### Screening crystals that contain gallium for a target minimum direct gap

Which of 12 crystals that contain gallium has a minimum direct gap of 3.20 eV, within 0.10 eV? To find out, the minimum direct gap is calculated with PBEsol in VASP, one candidate at a time.

The following table lists the mean nearest-neighbour distance of the candidates, known from earlier calculations.

| candidate | structure | mean nearest-neighbour distance (Å) |
|---|---|---|
| Ga3As2P | Pmn2_1 | 2.3977 |
| Ga5AsP3N | Imm2 | 2.2665 |
| RbGaH8N4 | P4/n | 1.2252 |
| AlGa5N6 | P31m | 1.9223 |
| LiMg2GaS4 | I-42m | 2.3416 |
| Ga2Se3 | I4_1md | 2.3828 |
| AlGa4As4N | I-4m2 | 2.3295 |
| AlGa2BN4 | R3m | 1.7765 |
| GaInCdO4 | R3m | 2.0398 |
| ScGa3O6 | P-3m1 | 1.9587 |
| AlGa6InN8 | Cm | 1.9418 |
| Al7GaN8 | Pm | 1.8940 |

The search is guided by earlier results for crystals that contain gallium, in which a larger mean nearest-neighbour distance usually came with a smaller minimum direct gap. Calculated first, ScGa3O6 yields a minimum direct gap of 2.38 eV. The result is too low. Aiming higher, we pick a candidate with a smaller mean nearest-neighbour distance, namely AlGa2BN4 with 1.7765 Å, and obtain 2.87 eV. The value falls short, which calls for a smaller mean nearest-neighbour distance. Next comes RbGaH8N4, with 1.2252 Å, and it yields 3.17 eV. This is the crystal the search was looking for, found after three runs.